Suppose we want the mean nearest-neighbour distance of NbVC2 (P-6m2) to be 2.133 Å, give or take 0.002 Å. What pressure is needed? Calculations with PBE, using Quantum ESPRESSO, will tell us. We are limited to a fixed set of settings here, namely 0, 5, 10 and 15 GPa, so no other values can be chosen.

The first run, at 10 GPa, gives 2.145 Å. With the value currently too high, we can use the fact that pressure usually brings the atoms closer together. This points us to 15 GPa, which gives 2.133 Å. This is near enough to 2.133 Å, so we stop after two runs.